**Thickness of a film with (0001) faces required for a given mean nearest-neighbour distance of Ga2O3 (R-3c)**

This section determines, by PBEsol calculations in Quantum ESPRESSO, the thickness of a film with (0001) faces that brings the mean nearest-neighbour distance of Ga2O3 (R-3c) to 1.8679 Å within 0.0030 Å. Only the settings 4.5, 6.7, 9 and 11.2 Å can be computed.

At 11.2 Å the calculation yields 1.8889 Å.

With 9 Å, the next run gives 1.8804 Å. This setting was chosen because the first run, made at the outermost available setting, gave a value above the target, which leaves settings on one side only.

The change was in the correct direction but too small. Continuing to 6.7 Å gives 1.8679 Å.

With this result the target of 1.8679 Å is reached within the tolerance, and the search stops.